Selection of crystals that contain magnesium by Young's modulus

Which of 14 crystals that contain magnesium has a Young's modulus of 72 GPa, to within 7 GPa? To answer this, the Young's modulus is calculated for individual candidates in turn, using SevenNet-l3i5 in SevenNet.

The following table summarises the volume per atom of the candidates, taken from earlier calculations.

| candidate | volume per atom (Å³) |
|---|---|
| MgNi4Si (P-6m2) | 11.618 |
| Sr2MgB2S6 (C2/m) | 21.422 |
| MgCd3Sn2O8 (Pm) | 12.762 |
| Mg3Cd3SeS5 (P3m1) | 25.294 |
| Mg2TiGeO6 (R3) | 10.329 |
| Sr3MgO (Pm-3m) | 31.078 |
| MgCo4Ge (P-6m2) | 12.040 |
| SrMgC2O6 (Pmc2_1) | 11.710 |
| Mg2TeSe (P4/mmm) | 23.787 |
| Sr2CaMgC4O12 (Pm) | 12.152 |
| Mg2ZrSnO6 (P4/mmm) | 13.567 |
| Mg3ZnF8 (Immm) | 11.540 |
| MgAl2O4 (spinel) | 9.742 |
| Na4Mg2SeS3 (P1) | 26.078 |

The selection relies on a trend seen in earlier results for crystals that contain magnesium: those with a larger volume per atom mostly have a lower Young's modulus.

A first calculation, for MgCo4Ge, gives 145 GPa.

To lower the result, the next crystal has a larger volume per atom: Mg2TeSe, at 23.787 Å³. Its calculation gives 76 GPa.

This is the crystal in question, and no further candidates are examined.